At which pressure does the lattice parameter a of TaPtSnS6 (P3m1) come to 3.504 Å, within 0.001 Å? This is answered with vdW-DF-cx in SIESTA 5.4.2. Runs are available only at 0, 1, 2 and 3 GPa.

At 0 GPa, the first run gives 3.529 Å. The next run uses 1 GPa and gives 3.520 Å. This choice follows from the last result, which was too high, and from the fact that pressure usually shortens the lattice parameters. A linear estimate from the last two runs puts the target near 2.8 GPa. The closest available setting is 3 GPa, which gives 3.504 Å. The result is close enough to the target. The search took three runs.